For Cu3AsS4 (P-43m), the question is which biaxial strain in the (001) plane gives a mean nearest-neighbour distance of 2.243 Å, with a tolerance of 0.001 Å. The runs use PBEsol in VASP 6.6.1. Calculations are available only at -2.4, -1.6, -0.8 and 0 %.

At −1.6 %, the first calculation gives 2.248 Å. So far the value is too high. It is known that stretching a crystal usually moves its atoms apart, and this points to −2.4 % as the next setting. The calculation there gives 2.243 Å. This meets the target of 2.243 Å within the tolerance, which ends the search.